A target formation energy among crystals that contain lead

The question was which of 11 crystals that contain lead reaches a formation energy of -1.5295 eV/atom within 0.0600 eV/atom, and we answered it by calculating one candidate at a time with PBEsol in GPAW. For each candidate the mean atomic mass was known beforehand, as the table shows.

| candidate | structure | mean atomic mass (u) |
|---|---|---|
| Zr2HfPb3S9 | Cmmm | 85 |
| Ge4SnPb | P3m1 | 103 |
| CsNaPb2Cl6 | P4/mmm | 78 |
| Pb10Te3Se3S4 | Amm2 | 141 |
| Pt2SnPb7 | Cm | 196 |
| Sn2Pb4P2O13 | Imm2 | 64 |
| ZnCu2PbSe4 | I-42m | 89 |
| CsPbI3 | cubic perovskite | 144 |
| ZnPbS2 | P6_3mc | 84 |
| SrZrHfPbO6 | I-4 | 66 |
| Pb2TeSe | Pmc2_1 | 155 |

Earlier results for crystals that contain lead show that those with a higher mean atomic mass mostly have a higher formation energy, which guides the choice among these candidates.

The first candidate is CsPbI3, whose formation energy comes out as -1.1701 eV/atom.

Too high, so a lower mean atomic mass was needed next. Pb10Te3Se3S4, with a mean atomic mass of 141 u, yields -0.4643 eV/atom.

The outcome for Pb10Te3Se3S4 runs against the rule of thumb, showing that the mean atomic mass does not account for everything. The search continued. Since the result is too high, we chose ZnCu2PbSe4, whose mean atomic mass is lower at 89 u, and obtained -0.2956 eV/atom.

With ZnCu2PbSe4 the value moved the wrong way, so the mean atomic mass is not the only factor at work, and we carried on with the remaining candidates. Since the result is too high, we chose Sn2Pb4P2O13, whose mean atomic mass is lower at 64 u, and obtained -1.5573 eV/atom.

The result falls within the tolerance, so this is the crystal the search was looking for.